**Finding the strain along [110] under uniaxial stress at which Cu2HgSiTe4 (I-42m) reaches a target volume per atom**

Which strain along [110] under uniaxial stress gives Cu2HgSiTe4 (I-42m) a volume per atom of 28.080 Å³, within 0.010 Å³? Runs with r2SCAN in GPAW 26.7.0 are carried out until this is settled. The setup permits calculations at -0.75, 0, +0.75 and +1.5 %, and no other values can be chosen.

The run at −0.75 % serves as a starting point and gives 27.918 Å³. It is known that stretching a crystal usually gives it more volume. With the present value too low, the search therefore continues with +0.75 %, and the result is 28.082 Å³. This agrees with the target of 28.080 Å³ within the tolerance, which concludes the search after two runs. An interpolation between the runs places the exact value of 28.080 Å³ at about +0.732 %.